**Screening of crystals of space group P-4m2 that contain phosphorus for a target volume per atom**

It is to be found which of 11 crystals of space group P-4m2 that contain phosphorus reaches a volume per atom of 39.4 Å³ to within 1.0 Å³. For this, PBEsol calculations in VASP are run on one candidate at a time.

The table below lists the known mean atomic mass of each candidate.

```
candidate  mean atomic mass (u)
RbCaInP2                     60
ZrPCl                        53
RbBaInP2                     80
BSbP2                        49
Mn3GaFe3P                    54
In2PN                        69
Al4Sb3P                      63
Al4As3P                      45
Ni2PBr                       57
KBaInP2                      71
B2PN                         17
```

Among crystals of space group P-4m2 that contain phosphorus, a higher mean atomic mass has mostly been found together with a larger volume per atom in earlier results. The choice of the next candidate is guided by this.

A first calculation was made for KBaInP2, giving 37.5 Å³. To bring the result up, a candidate with a higher mean atomic mass is needed. The next calculation is for RbBaInP2, with a mean atomic mass of 80 u, and gives 39.0 Å³. Since this crystal meets the target, it is taken as the result of the search, which required two runs.